The question here is at which strain along [1-100] under uniaxial stress the uniaxial stress of TaMoSeS3 (P3m1) reaches 3.4 GPa, within 0.3 GPa, and we answer it with rev-vdW-DF2 calculations in VASP. Keep in mind, though, that runs are possible at -2, -1, +1 and +2 % and nowhere in between.

First we try +1 %. That gives 1.7 GPa. What we have so far is too low. Physics helps here: more stretching needs more tensile stress. Following that, the next setting is +2 %, and it gives 3.3 GPa. So we have hit the target of 3.4 GPa within the tolerance, and it took two runs in total.